**Tuning the transverse speed of sound of YB2 (P6/mmm) by share of Y replaced by Hf**

The share of Y replaced by Hf is sought at which YB2 (P6/mmm) has a transverse speed of sound of 5.18 km/s, with a tolerance of 0.05 km/s. Calculations with PET-OMAD-S in UPET decide the question. The set of permitted settings is restricted to 0, 33.3, 66.7 and 100 %.

Run 1: at 100 %, result 4.28 km/s. An extreme setting was used first and gave a value below the target. The search is thus confined to the settings on the opposite side, of which 33.3 % is taken next. It yields 4.92 km/s. A straight line through the last two runs reaches the target at about 6 %. The nearest available setting is 0 %, which gives 5.19 km/s. The result lies within the tolerance, so the search ends here.